Searching crystals of space group C2/m for a given minimum direct gap

The question now is which of 16 crystals of space group C2/m has a minimum direct gap of 3.4 eV, to within 0.1 eV. I calculate the minimum direct gap with PBEsol in SIESTA, one candidate at a time. These values rest on structures that had already been relaxed, using r2SCAN rather than the present method. For every candidate the mean atomic mass is known in advance, as the following table shows.

| candidate | mean atomic mass (u) |
|---|---|
| Zn2As2O7 | 35.69 |
| YCu3Bi2O6 | 66.12 |
| MgZnO2 | 30.42 |
| NbInO4 | 45.29 |
| TiPt2SnS8 | 67.77 |
| Hf2N2O | 80.20 |
| NbCuO3 | 40.89 |
| MgZn4O5 | 36.58 |
| Sc2AlIn3N6 | 45.45 |
| Ta8Ag2O21 | 64.49 |
| La2LuAlO6 | 57.58 |
| Mg2As2O7 | 28.22 |
| Na2HfZnO4 | 44.23 |
| YIn4N5 | 61.82 |
| SiGe3 | 61.49 |
| Sc2O3 | 27.58 |

I rely on a pattern seen earlier for crystals of space group C2/m: those with a higher mean atomic mass mostly show a smaller minimum direct gap.

To begin, I calculate Ta8Ag2O21 and obtain a minimum direct gap of 2.3 eV. Too low, then. I move to Sc2AlIn3N6, whose mean atomic mass is lower at 45.45 u, and get 2.0 eV. Contrary to what the rule of thumb suggests, Sc2AlIn3N6 is further from the target than before. The mean atomic mass alone does not settle the matter, so I go on. Since the value lies below the target, I choose a crystal with a lower mean atomic mass. This is Sc2O3 (27.58 u), which gives 3.9 eV. From a linear estimate based on the last two results, the target should lie near a mean atomic mass of 32.28 u. The closest remaining candidate is MgZnO2 (30.42 u). It gives 2.5 eV. Since the value lies below the target, I choose a crystal with a lower mean atomic mass. This is Mg2As2O7 (28.22 u), which gives 3.3 eV. That is within the tolerance, so this is the crystal I was looking for.